**Picking one of the crystals that contain nitrogen by its band gap**

Using revPBE in SIESTA, the band gap of 11 crystals that contain nitrogen is calculated one at a time until one comes to 2.70 eV, within 0.06 eV. The crystal structures were relaxed beforehand with a different method, PBEsol. We already know the mean atomic mass of all the candidates. They are listed here:

\begin{tabular}{lrr}
\hline
candidate & structure & mean atomic mass (u) \\
\hline
Ge3Sn3N8 & R-3m & 49 \\
ScGaN2 & R-3m & 36 \\
AlIn2AsN2 & Pm & 60 \\
Ti4CN3 & Pm-3m & 31 \\
La2MoN2O2 & P-6m2 & 62 \\
Ta3Mo3N4 & P4mm & 89 \\
YSc3InN5 & Cmmm & 41 \\
Si3Ge3N8 & R-3m & 30 \\
Hf3TiN2 & Amm2 & 102 \\
Sc3AlIn2N6 & C2/m & 40 \\
Hf2SN2 & P6\_3/mmc & 83 \\
\hline
\end{tabular}

What helps here is that, for crystals that contain nitrogen, earlier results show a higher mean atomic mass mostly going with a smaller band gap. I picked candidates on that basis. Starting with Hf2SN2, the result was 0.87 eV. Since the result is below the target, I moved to a lower mean atomic mass and took Si3Ge3N8 (30 u), which gave 2.71 eV. Since that is close enough to 2.70 eV, this crystal is the one the search was meant to find, and the search ends after two runs.